### Locating a target density of states near the Fermi level within a set of crystals that contain cadmium

Among 12 crystals that contain cadmium, we searched for one with a density of states near the Fermi level of 0.24 states/eV per atom, within 0.01 states/eV per atom, calculating one candidate at a time with GPAW 26.7.0 at the PBE+D3(BJ) level. Earlier calculations provide the mean nearest-neighbour distance for every candidate, as summarized below.

```
candidate,mean nearest-neighbour distance (Å)
Cd2AgAu (Heusler),2.88
Li3Cd (Fm-3m),2.79
CdTe (NiAs type),3.02
CdNiO4 (Amm2),1.96
CdHgAsCl (P3m1),2.63
SrCdSi (P-6m2),2.86
CdAu2GeO4 (P-3m1),2.19
CdSiN2 (P-6m2),1.95
CdPbTe2 (P-6m2),2.89
CdAg2GeO4 (P-3m1),2.20
CdSnS3 (R3m),2.56
CdSnAs2 (R3m),2.61
```

Among crystals that contain cadmium, a larger mean nearest-neighbour distance has mostly gone with a lower density of states near the Fermi level in earlier results, and the choice of candidates is guided by this.

For the first candidate, CdSiN2, the calculation gives 0.47 states/eV per atom.

Being too high, this led us to a candidate with a larger mean nearest-neighbour distance, namely CdSnS3 (2.56 Å), for which the calculation gives 0.24 states/eV per atom.

This crystal is therefore the one that was looked for, and the search ends after two runs.